It is to be determined which of 8 crystals of space group P6_3mc that contain selenium reaches a volume per atom of 26.49 Å³, with a tolerance of 0.20 Å³. The calculations are run one candidate at a time in LAMMPS, with Stillinger-Weber.

The mean atomic mass is already known for each candidate and is listed below.

| candidate | mean atomic mass (u) |
|---|---|
| Hg3TeSe2 | 147.9 |
| ZnCdSe2 | 83.9 |
| Cd2SeS | 84.0 |
| Zn3Te2Se | 88.4 |
| Zn2CdSe3 | 80.0 |
| Zn3SeS2 | 56.5 |
| Cd2TeSe | 107.8 |
| Hg2SeS | 128.1 |

Among crystals of space group P6_3mc that contain selenium, a higher mean atomic mass has mostly been found together with a larger volume per atom in earlier results. The choice of the next candidate was guided by this.

The first candidate is Zn2CdSe3, for which 24.30 Å³ is obtained.

The value lies below the target, and a candidate with a higher mean atomic mass is taken: Cd2TeSe (107.8 u), which gives 30.73 Å³.

Fitting a straight line to the last two results gives a mean atomic mass of about 89.5 u. So Zn3Te2Se is next, at 88.4 u. Its result is 26.48 Å³.

The target of 26.49 Å³ is met within the tolerance, so this crystal is the one that was looked for.